Adjusting biaxial strain in the (0001) plane to reach a target elastic constant C12 in AlInP2 (P3m1)

The aim of this series is to determine at which biaxial strain in the (0001) plane the elastic constant C12 of AlInP2 (P3m1) reaches 58 GPa, within 1 GPa. Calculations with PBEsol in Quantum ESPRESSO 7.5 are used to answer this. The runs are restricted to -1.6, -0.8, 0, +0.8 and +1.6 %, and no other settings are available.

The initial run was made at 0 % and produced 54 GPa. To determine the direction of change, given that the value is too low, a second run was made at +1.6 %. It produced 46 GPa. On a straight-line estimate through the last two results, the target lies at about -0.80 %. The next run was therefore made at -0.8 %, the nearest possible setting, and gave 58 GPa. The result is within the tolerance, so no further runs are required.